## Formation energy among crystals of 5 elements

Using r2SCAN in GPAW, the formation energy of 16 crystals of 5 elements is calculated one candidate at a time until one lies within 0.09 eV/atom of -2.50 eV/atom. The table below lists the volume per atom of each candidate from earlier calculations.

| candidate | structure | volume per atom (Å³) |
|---|---|---|
| Cs2SnPbBrCl5 | I4mm | 36.188 |
| Cd2Ge2Te2SeS | Pmm2 | 25.897 |
| Y2Sc2AlInN6 | Cm | 12.214 |
| LaScTaNbO8 | I-4 | 12.478 |
| AlGaCu2Te2Se2 | C2 | 24.529 |
| Al2Ga2SbAs2P | Cm | 23.774 |
| HfTa2NbV2C4 | Pm | 12.254 |
| CdCu2SiSeS3 | Cm | 19.933 |
| CdCu2SnTeSe3 | Ama2 | 25.960 |
| Al4Cu2AsPSe4 | C222 | 21.715 |
| NaCdCO3F | P-6m2 | 12.981 |
| BaCaMgTeO6 | F-43m | 12.669 |
| ZnCuAgSnS4 | I-4 | 21.318 |
| BeCdSnPbAs4 | I-4 | 25.662 |
| Ti4NbW2MoSi8 | Amm2 | 14.828 |
| Cd4Hg2Te4SeS | C2 | 32.414 |

Among crystals of 5 elements, a larger volume per atom has mostly gone with a higher formation energy in earlier results, and the search uses this as a guide.

Starting with LaScTaNbO8, the result is -3.38 eV/atom.

Being below the target, this calls for a larger volume per atom. CdCu2SiSeS3, at 19.933 Å³, gives -0.60 eV/atom.

Joining the last two results by a straight line gives about 14.838 Å³ as the volume per atom for the target. Ti4NbW2MoSi8, with 14.828 Å³, is nearest among those left and gives -0.33 eV/atom.

Contrary to the rule of thumb, Ti4NbW2MoSi8 lies further from the target. The volume per atom alone does not decide the result, and the search goes on. Being above the target, this calls for a smaller volume per atom. BaCaMgTeO6, at 12.669 Å³, gives -2.50 eV/atom.

BaCaMgTeO6 meets the target with -2.50 eV/atom, after four runs.